Screening films that contain aluminium for a target surface energy

This memo reports a search among 11 films that contain aluminium for one with a surface energy of 0.784 J/m², to within 0.070 J/m². Candidates are calculated one after another with PET-OMAD-S+D3(BJ) using UPET 0.3.1. The table below lists the mean nearest-neighbour distance of each candidate, taken from earlier calculations.

| candidate | crystal structure | film | mean nearest-neighbour distance (Å) |
|---|---|---|---|
| Al4SbAs3(010) | Cm | 10.4 Å | 2.4515 |
| Al3As2P(11-20) | P3m1 | 9.9 Å | 2.3767 |
| InAlN2(100) | Pna2_1 | 8.6 Å | 1.8908 |
| Al2PN(11-20) | P3m1 | 3.5 Å | 1.9143 |
| Al2Fe(110) | I4/mmm | 10.5 Å | 2.4162 |
| AlGa2As3(010) | Imm2 | 12.1 Å | 2.4205 |
| ScAlIn2N4(010) | Cm | 3.4 Å | 1.9035 |
| AlB2N3(100) | Imm2 | 4.1 Å | 1.5425 |
| Al5AsP4(100) | I-4 | 13.2 Å | 2.3389 |
| AlGaO3(0001) | R-3 | 17.7 Å | 1.8613 |
| AlGa2Sb3(100) | I-4m2 | 8.8 Å | 2.6290 |

Earlier results for films that contain aluminium show that those with a larger mean nearest-neighbour distance mostly have a lower surface energy. This guides the choice of candidates.

Al5AsP4(100) was calculated first and gives 1.793 J/m². Too high. Moving to a larger mean nearest-neighbour distance, the next candidate is AlGa2Sb3(100) (2.6290 Å), which gives 0.803 J/m². The crystal meets the requirement, so no further candidates are checked. Total: two runs.